## Setting the strain normal to the plane of Ni2SiGe (P2_1/m) by adjusting the biaxial strain in the (001) plane

Problem: find the biaxial strain in the (001) plane for which the strain normal to the plane of Ni2SiGe (P2_1/m) is -2.615 %, within 0.300 %. Method: calculations with PET-OMAD-S, carried out in UPET 0.3.1. Calculations can only be carried out at the following settings: -2, -1, +1 and +2 %.

The search begins with a run at -2 %, which gives 2.603 %. The value so far is too high. Since a crystal that is stretched in a plane usually gets thinner across it, the next setting to try is -1 %, which gives 1.263 %. From a straight line through the two latest points, the target should be near +1.9 %. At +2 %, the nearest possible setting, we get -2.489 %. This meets the target of -2.615 % within the tolerance, and the search ends.